Locating the biaxial strain in the (100) plane at which Si2GeSnO8 (Imm2) reaches a target band gap

Using ABINIT 10.8.3 with PBEsol, we locate the biaxial strain in the (100) plane at which Si2GeSnO8 (Imm2) reaches a band gap of 2.33 eV to within 0.03 eV. The available settings are limited to -1.2, 0, +1.2 and +2.4 %.

A first run at 0 % gives a value of 2.53 eV.

This is too high, and a single run does not show which way to go, so we add a run at -1.2 %. It gives 2.76 eV.

The last two runs define a straight line that meets the target at about +1.0 %. We therefore calculate at +1.2 %, the nearest option, which gives 2.31 eV.

This lies within the tolerance of the target, and the search ends here.